To find a crystal with a density of 13.2 g/cm³, within 0.4 g/cm³, among 11 crystals of space group P-6m2 that contain nitrogen, we calculate the density of the candidates one by one, with r2SCAN in the unnamed code.

We already know the mean atomic mass of all candidates, as follows.

```
candidate	mean atomic mass (u)
TaNb4C2N3	61.86
TiMo2N3	46.96
AlInSn4N2	80.58
Nb4WC2N3	62.15
Zr4AlSiN2	56.00
Hf2Ta3NbN6	89.73
VWN2	65.70
TaMoN2	76.23
Ta2WCN2	97.63
TaWCN	97.70
ScAlN2	24.99
```

In earlier results for crystals of space group P-6m2 that contain nitrogen, the mean atomic mass and the density mostly rise together: a higher mean atomic mass tends to come with a higher density. This informs which candidate we take.

The first candidate is AlInSn4N2, and its density comes out as 6.6 g/cm³. The value falls short, so we go to TaWCN, whose mean atomic mass of 97.70 u is higher. We obtain 15.2 g/cm³. A straight line through the last two results puts the target at a mean atomic mass of about 93.72 u. Of the remaining candidates, Ta2WCN2 comes nearest (97.63 u), and it gives 15.0 g/cm³. We are above the target, so we move to a lower mean atomic mass and take Hf2Ta3NbN6 (89.73 u). The result is 13.7 g/cm³. After four runs, the search ends without a match. Going by the results so far and the rule we used to guide the search, the crystal we want should have a mean atomic mass between 80.58 u and 89.73 u. None of the untried candidates lies in that interval. The closest result was that of Hf2Ta3NbN6, at 13.7 g/cm³.